## Searching among films that contain lead for a crystal with a chosen ionisation energy

This search looks among 11 films that contain lead for an ionisation energy of 7.3 eV within 0.1 eV. Each candidate is calculated in turn with HSE06@PBE in GPAW. All structures come from an earlier relaxation with LDA. Earlier calculations already provide band gap for all candidates, summarised in this table.

| candidate | crystal structure | film | band gap (eV) |
|---|---|---|---|
| CsPbBr3(010) | Pnma | 4.5 Å | 4.1 |
| PbSe(110) | rock salt | 4.4 Å | 2.1 |
| Pb3TeSeS(11-20) | P3m1 | 8.6 Å | 1.5 |
| WPbO4(001) | I4_1/a | 8.7 Å | 4.0 |
| PbClF(100) | P4/nmm | 8.0 Å | 4.8 |
| SiPbO4(100) | Pmn2_1 | 6.0 Å | 1.8 |
| ZrPbS3(010) | Pnma | 3.7 Å | 3.3 |
| Pb2TeSe(11-20) | R-3m | 8.8 Å | 1.3 |
| PbS(001) | rock salt | 17.5 Å | 1.2 |
| SnPbTe2(11-20) | R-3m | 8.9 Å | 0.9 |
| Pb2SeS(010) | C2/m | 8.4 Å | 1.7 |

The choice of candidates draws on earlier results for films that contain lead, in which those with a larger band gap mostly show a higher ionisation energy.

A first calculation on PbS(001) yields 4.5 eV.

The value lies below the target. A candidate with a larger band gap is needed. WPbO4(001), at 4.0 eV, gives 7.3 eV.

Here the result is within the tolerance around the target 7.3 eV, so this is the crystal sought.